### Among crystals that contain selenium: a crystal with a target mean nearest-neighbour distance

Among 12 crystals that contain selenium, the one with a mean nearest-neighbour distance of 2.479 Å, within 0.030 Å, is sought. The mean nearest-neighbour distance is calculated for one candidate at a time, with AM05 in SIESTA 5.4.2.

For each candidate, the mean atomic mass is known in advance. The values are as follows.

```
candidate    structure  mean atomic mass (u)
CuAsSe2          I-42d                    74
SnSe         rock salt                    99
YSe          rock salt                    84
Zn2SeO           P-4m2                    56
ZnCd3Te3Se        Amm2                   108
RbNaSeO4         P-3m1                    36
MgCdSeS           P3m1                    62
Zn3Hg2Se3S2        R3m                    90
ZnCd3Se4         P-43m                    90
Zn4SeS3           P3m1                    55
SrCaSn2Se6        Imm2                    84
Sc2GaInSe6       P-3m1                    75
```

Earlier results are available for crystals that contain selenium. They show that those with a higher mean atomic mass mostly have a larger mean nearest-neighbour distance, and the candidates are chosen accordingly.

A first calculation is made for YSe. It gives 2.860 Å. The value is too high. The next candidate, Zn2SeO, has a lower mean atomic mass (56 u). For it, 2.128 Å is obtained. From a straight line through the last two results, about 69 u is expected for the mean atomic mass. CuAsSe2 is nearest among those left, with 74 u. It gives 2.488 Å. This crystal is accordingly the one looked for, and no further crystals are examined.